The task is to identify which of 12 crystals of space group P4/mmm that contain palladium reaches a degree of spin polarisation near the Fermi level of 27 % within 2 %. Calculations with r2SCAN in VASP treat one candidate at a time. Earlier calculations provide the volume per atom for all candidates. These values are collected below.

```
candidate   volume per atom (Å³)
ZnNiPd2                    13.40
NiPd                       12.94
CoPd                       13.15
CoNi6Pd                    11.19
FeNi6Pd                    11.30
MnFePd6                    14.63
MnCoPd6                    14.57
MnNi6Pd                    11.52
FePd                       13.70
FePd3                      14.38
Mn2Pd5Pt                   14.91
MnFe2PdPt2                 14.22
```

Within crystals of space group P4/mmm that contain palladium, earlier results link a larger volume per atom to a smaller value of degree of spin polarisation near the Fermi level in most cases. The candidates are chosen accordingly.

1. First, FePd is calculated, giving a degree of spin polarisation near the Fermi level of 60 %.
2. Too high a value calls for a larger volume per atom, so Mn2Pd5Pt (14.91 Å³) follows. It gives 23 %.
3. The last two results, joined by a straight line, point to a volume per atom of about 14.78 Å³. MnFePd6, with 14.63 Å³, is the closest remaining candidate and gives 39 %.

Taken together with the rule that guided the search, the results so far place the volume per atom of the wanted crystal between 14.63 Å³ and 14.91 Å³. None of the untried candidates has a volume per atom in that interval, so the search ends here after three runs. The closest result was that of Mn2Pd5Pt, at 23 %.